Searching among films that contain aluminium for a wanted ionisation energy

The task is to pick, from 10 films that contain aluminium, the one whose ionisation energy is 4.593 eV within 0.040 eV. We work through the candidates one by one, using PBEsol in GPAW. Earlier calculations give the mean nearest-neighbour distance for every candidate, as shown in the following table.

| candidate | crystal structure | film | mean nearest-neighbour distance (Å) |
|---|---|---|---|
| Al2TeC(11-20) | R3m | 7.2 Å | 2.092 |
| Al2O3(001) | C2/m | 10.9 Å | 1.774 |
| AlP(110) | zinc blende | 9.7 Å | 2.346 |
| AlBP2(11-20) | P3m1 | 7.0 Å | 2.037 |
| Al4As3P(010) | Cm | 4.0 Å | 2.358 |
| AlGa2As3(010) | Imm2 | 12.1 Å | 2.448 |
| AlInP2(010) | Cm | 6.0 Å | 2.393 |
| AlAs(11-20) | wurtzite | 12.0 Å | 2.437 |
| AlInAs2(11-20) | R3m | 6.2 Å | 2.494 |
| Al3BiAs2(100) | I-4m2 | 10.4 Å | 2.500 |

A useful pattern from earlier results: among films that contain aluminium, a larger mean nearest-neighbour distance mostly comes with a lower ionisation energy. We will use this as a guide. To begin, we take Al2O3(001), which gives 6.655 eV. The result is above the target. Following the rule of thumb, we move to a larger mean nearest-neighbour distance and choose Al3BiAs2(100) (2.500 Å), which gives 4.598 eV. This crystal matches the target closely enough, and the search is complete.